Which of 11 crystals of space group F-43m reaches a density of 3.937 g/cm³, within 0.300 g/cm³? Each candidate is calculated in turn with LAK in VASP 6.6.1.

Already known for each candidate is the mean atomic mass, listed as follows.

| candidate | mean atomic mass (u) |
|---|---|
| GeCO4 | 24.8 |
| Fe2IrSn | 105.7 |
| Li2ZnGe | 38.0 |
| Fe2NiSn | 72.3 |
| Li2AlPd | 36.8 |
| Mg4SiSnO8 | 26.6 |
| SiCO4 | 17.3 |
| SrLiZrNbO6 | 37.5 |
| BaBIF4 | 50.1 |
| Li2AlAg | 37.2 |
| NbRuMo2 | 96.5 |

For crystals of space group F-43m, earlier results show that a higher mean atomic mass mostly goes with a higher density, and this guides the choice. For BaBIF4, the first candidate, the density comes out as 4.324 g/cm³. Since the result is too high, Li2ZnGe is taken next, with its lower mean atomic mass of 38.0 u. It gives 4.355 g/cm³. Contrary to the rule of thumb, Li2ZnGe lies further from the target, which shows that the mean atomic mass does not decide alone. The search continues. Since the result lies above the target, the next candidate should have a lower mean atomic mass. The choice is Li2AlAg (37.2 u), giving 3.864 g/cm³. With this value inside the tolerance, the search is complete after three runs.